Finding the strain along [0001] under uniaxial stress that gives CoIr (R-3m) its wanted uniaxial stress

The task: find the strain along [0001] under uniaxial stress that gives CoIr (R-3m) a uniaxial stress of 8.794 GPa, within 1.000 GPa. We use MACE-MPA-0 in MACE. The available runs use -2.4, -1.2, +1.2 and +2.4 %, and nothing lies in between.

The first run, at -1.2 %, gives -5.129 GPa.
At this point the value is too low. The next run uses +1.2 %, because more stretching needs more tensile stress, and it gives 4.713 GPa.
The last two runs, joined by a straight line, point to about +2.2 %. At +2.4 %, the nearest available setting, we find 9.029 GPa.
The result falls within the tolerance, which completes the search.